Searching among crystals that contain aluminium for a particular band gap

Among 13 crystals that contain aluminium, I looked for a band gap of 2.115 eV to within 0.080 eV, calculating one candidate at a time with r2SCAN in VASP. I used crystal structures that had already been relaxed with LDA.

The table gives the mean atomic mass of each candidate, which I knew beforehand:

```
candidate,structure,mean atomic mass (u)
Al3Hg5,C2,135.49
TiTaAl4,P2/m,56.12
GaAlP2,P-4m2,39.66
AlCo,CsCl type,42.96
Sc2AlIn3N6,P31m,45.45
Al2O3,R-3c,20.39
AlIr,CsCl type,109.60
AlIn4SbAsP3,Pm,77.59
GaAlSb2,Cm,85.06
Al2AsP,P3m1,39.96
YScAlN3,P3m1,33.81
Sc2Al6Ga3InP12,P1,39.48
YAl3N4,Pmmm,28.23
```

In earlier results for crystals that contain aluminium, a higher mean atomic mass is mostly paired with a smaller band gap. I used that pattern to decide which candidate to try.

I began with AlIn4SbAsP3 and got 0.329 eV. Falling short of the target, I turned to a crystal with a lower mean atomic mass, Sc2AlIn3N6 at 45.45 u. It gives 1.996 eV. Fitting a straight line to the last two results suggests a mean atomic mass of about 43.16 u. The nearest remaining candidate, AlCo with 42.96 u, gives 0.000 eV. The rule of thumb failed for AlCo, whose result moved away from the target. So the mean atomic mass is only part of the picture, and I continued. Falling short of the target, I turned to a crystal with a lower mean atomic mass, Al2O3 at 20.39 u. It gives 7.330 eV. A straight line through the last two results puts the target at a mean atomic mass of about 36.45 u. Of the remaining candidates, YScAlN3 comes nearest (33.81 u), and it gives 0.667 eV. A linear estimate points to a mean atomic mass of roughly 30.89 u. Among the remaining crystals, YAl3N4 is closest at 28.23 u, and its result is 2.121 eV. That value is what I was looking for, so the search ends with this crystal.